Problem: find one of 10 crystals that contain titanium with a Young's modulus of 28.46 GPa, allowing 6.00 GPa. Calculations use PET-OMat-S in UPET, one candidate at a time.

Values of formation energy for the candidates, known from earlier calculations, are given in the table.

```
candidate	formation energy (eV/atom)
TiWN (P3m1)	-0.81
TiTaNb5N7 (I4mm)	-1.09
Ti3MoSi4 (Pmm2)	-0.44
Hf2Ti2N3 (R3m)	-1.48
TiWSnTe6 (Cm)	-0.25
TiCrN (Cmmm)	-0.90
TiCo4Ni3Si4 (Pm)	-0.48
TiNi4As2 (P4_2/mnm)	-0.41
TiMoSi2 (P-6m2)	-0.37
Ti2V2SiGe3 (Fmm2)	-0.32
```

Among crystals that contain titanium, a higher formation energy mostly goes with a lower Young's modulus, according to earlier results. The search uses this rule.

We begin with TiMoSi2 and obtain 201.85 GPa. This result is too high. A crystal with a higher formation energy is tried next. That is TiWSnTe6, with a formation energy of −0.25 eV/atom. It gives 26.93 GPa. The search therefore ends with this crystal.